### Strain along [100] under uniaxial stress as a handle on the mean nearest-neighbour distance of Ni3Sn4 (C2/m)

The goal is to find the strain along [100] under uniaxial stress at which the mean nearest-neighbour distance for Ni3Sn4 (C2/m) comes to 2.569 Å, within 0.001 Å. I ran PBEsol calculations in the unnamed code at several settings. Only -3.6, -2.4, -1.2 and 0 % are available as settings for the runs, so intermediate values can't be checked directly.

I started at −3.6 % and got 2.560 Å.

As the value is too low and stretching a crystal usually moves its atoms apart, the search shifts to −1.2 %. That run gave 2.569 Å. That sits within the tolerance of the target, so no further runs are needed. Total: two runs.